For TiPt3Si4 (Pm), the volume per atom is to be brought to 15.315 Å³, within 0.030 Å³, by choosing the biaxial strain in the (001) plane. Calculations with PBE in the unnamed plane-wave code at different settings settle the question. Here the available settings are -1.5, 0, +1.5 and +3 %, and results exist for no others.

At 0 %, the first run gives a value of 15.529 Å³.

We know that stretching a crystal usually gives it more volume. With the value so far too high, this tells us to continue with −1.5 %, and that run yields 15.309 Å³.

This meets the target of 15.315 Å³ within the tolerance, which ends the search.